**Density of LiH (rock salt) as a function of share of Li replaced by Na**

Target: a density of 1.406 g/cm³ for LiH (rock salt), within 0.030 g/cm³. Setting: share of Li replaced by Na. Method: PBE in Quantum ESPRESSO. Runs can be done only at 0, 25, 50, 75 and 100 %, and at no other settings.

The first run, at 0 %, gives 0.820 g/cm³. Run one used an extreme setting, and its value was too low. That leaves settings on one side only, and 25 % comes next, giving 1.011 g/cm³. By a linear estimate from the last two points, the target sits at about 77 %. The run at 75 %, the closest available, gives 1.292 g/cm³. Using a straight line through the two latest runs, the estimate is about 95 %. The nearest setting available is 100 %. Result: 1.409 g/cm³. This result is within tolerance, and the search is done.